Finding the share of Ga replaced by Sc that gives AlGa3O6 (R3) the mean nearest-neighbour distance I want

The aim is to locate the share of Ga replaced by Sc for which the mean nearest-neighbour distance of AlGa3O6 (R3) comes to 1.9537 Å within 0.0030 Å, using PBE in Quantum ESPRESSO 7.5. Runs are only possible at 0, 33.3, 66.7 and 100 %, so the answer has to come from one of those settings.

Starting at 33.3 %, the calculation yields 1.9387 Å. The result lies below the target, and a second run at 0 % is needed to see which way the value moves. It comes out at 1.9269 Å.

Following a linear estimate based on the last two runs, the target lies near 76 %. The nearest available choice, 66.7 %, gives 1.9535 Å. With 1.9535 Å at 66.7 %, the target of 1.9537 Å is reached within tolerance, which took three runs.